# Search over pressure for a given mean nearest-neighbour distance of NbIrRu2O8 (Imm2)

For NbIrRu2O8 (Imm2), the pressure is sought at which the mean nearest-neighbour distance equals 1.941 Å within 0.001 Å. The search uses r2SCAN+D3(BJ)-ATM as implemented in the unnamed plane-wave code. The available runs are restricted to 0, 2.5, 5 and 10 GPa.

A first calculation at 0 GPa returns 1.966 Å. The value so far is too high. Since pressure usually brings the atoms closer together, the next setting lies on the side this indicates, and 5 GPa gives 1.954 Å. Fitting a straight line to the last two results puts the target at roughly 10.4 GPa. The closest setting that can be used is 10 GPa, and it gives 1.942 Å. That lies within tolerance of the target of 1.941 Å, and the search stops after three runs.